Question: at which biaxial strain in the (001) plane does the strain normal to the plane of Al3In2As5 (C2) reach −0.98 %, within 0.20 %? Answered by calculations with SevenNet-l3i5+D3(BJ) in SevenNet. Runs can be set up at -2, -1, +1 and +2 %. Intermediate settings are not possible.

At −2 % the first run gives 2.03 %.

So far the value is too high. The next run uses +1 %, chosen because a crystal that is stretched in a plane usually gets thinner across it. It gives −0.97 %.

The target was −0.98 %, and this result is within tolerance. Done.